**A target effective hole mass among crystals that contain mercury**

The target is an effective hole mass of 0.44 mₑ, within 0.03 mₑ, and the candidates are 9 crystals that contain mercury. Calculations with PBE in VASP 6.6.1 are run for one of them at a time.

The table below gives the band gap of the candidates, as found in earlier calculations.

```
candidate,structure,band gap (eV)
K2Hg3Ge2Se8,C2,1.02
Mg3Zn3Hg2Se4S4,P1,1.10
GaHgTeSe,C2,0.95
Be3HgS4,Cm,1.83
Cu2HgSiS4,I-4,0.65
ZnHgS2,P3m1,0.37
Zn2HgS3,P6_3mc,0.64
Be3HgO4,Amm2,1.22
CaMg2HgSe4,R3m,0.62
```

Among crystals that contain mercury, a larger band gap has mostly gone with a larger effective hole mass in earlier results. We use this to decide which candidate to try. First we calculate K2Hg3Ge2Se8 and obtain 1.05 mₑ. We are above the target, so we move to a smaller band gap and take ZnHgS2 (0.37 eV). The result is 0.17 mₑ. A straight line through the last two results puts the target at a band gap of about 0.57 eV. Of the remaining candidates, CaMg2HgSe4 comes nearest (0.62 eV), and it gives 0.50 mₑ. Here the search comes to an end, and without a result. What the computations and the guiding rule tell us is that the band gap of the wanted crystal lies between 0.37 eV and 0.62 eV. None of the candidates still untried sits in that range. For reference, the closest we got was 0.50 mₑ, for CaMg2HgSe4, across three runs in total.